Question: at what biaxial strain in the (001) plane is the volume per atom of Pb6Te3SeS2 (Pmmm) equal to 32.165 Å³, within 0.060 Å³? Method: r2SCAN calculations with the unnamed code. The choice is limited to -1.5, -0.75, 0, +0.75 and +1.5 %, the only settings at which runs can be made.

A first run at 0 % gives 31.505 Å³. So far the result is too low. We know that stretching a crystal usually gives it more volume, so we move to +0.75 % and get 31.817 Å³.

Draw a straight line through the last two results: it hits the target near +1.59 %. The nearest setting we can use is +1.5 %, and it gives 32.132 Å³. The result is within the tolerance, so no more runs are needed. The search took three runs.

The table below lists all runs described above, in the order in which they were made.

| strain (%) | volume per atom (Å³) |
|---|---|
| 0 | 31.505 |
| 0.75 | 31.817 |
| 1.5 | 32.132 |